Here we search 11 crystals that contain arsenic for an effective electron mass of 0.49 mₑ within 0.02 mₑ. We run PBEsol calculations in VASP 6.6.1, one candidate after the other. The table below lists the minimum direct gap of each candidate, taken from earlier calculations.

<table>
<tr><th>candidate</th><th>structure</th><th>minimum direct gap (eV)</th></tr>
<tr><td>AlGa5As6</td><td>R3</td><td>0.6</td></tr>
<tr><td>K2Be2SbAs</td><td>P-6m2</td><td>0.6</td></tr>
<tr><td>CsZnAs3O6</td><td>R3</td><td>3.0</td></tr>
<tr><td>NaAsNCl</td><td>R3m</td><td>1.8</td></tr>
<tr><td>BaMg2As2</td><td>P-3m1</td><td>1.5</td></tr>
<tr><td>Al3AsPN</td><td>Imm2</td><td>0.4</td></tr>
<tr><td>NaAsSe2</td><td>R3m</td><td>1.2</td></tr>
<tr><td>Li2BiAsO6</td><td>R3</td><td>1.8</td></tr>
<tr><td>Al3In2As5</td><td>C2</td><td>0.9</td></tr>
<tr><td>LiZnAs</td><td>half-Heusler</td><td>0.7</td></tr>
<tr><td>GaB2Sb2As</td><td>Imm2</td><td>1.1</td></tr>
</table>

The search is guided by a trend seen in earlier results for crystals that contain arsenic, where a larger minimum direct gap mostly goes with a larger effective electron mass. For Al3In2As5, our first candidate, the calculation gives 0.07 mₑ. That is too low, so we turn to a crystal with a larger minimum direct gap: Li2BiAsO6, with 1.8 eV. It gives 0.48 mₑ. So this crystal fits the target within the tolerance, and we stop here.